The question is at which biaxial strain in the (110) plane the strain normal to the plane of GaN (rock salt) equals 0.3 %, to within 0.1 %. It is answered by r2SCAN+rVV10 calculations carried out in the unnamed code. Runs are available only at the following settings: -1.5, -0.75, +0.75 and +1.5 %.

First run: setting -1.5 %, result 0.7 %. The current result is too high. It is known that a crystal that is stretched in a plane usually gets thinner across it. Accordingly, +0.75 % is chosen next. Result: -0.3 %. The last two results, joined by a straight line, put the target near -0.60 %. The run is made at -0.75 %, the closest available setting, and gives 0.3 %. This is within the tolerance, and the search ends.

The table records each run in the sequence in which it was performed.

| strain (%) | normal strain (%) |
|---|---|
| -1.5 | 0.7 |
| 0.75 | -0.3 |
| -0.75 | 0.3 |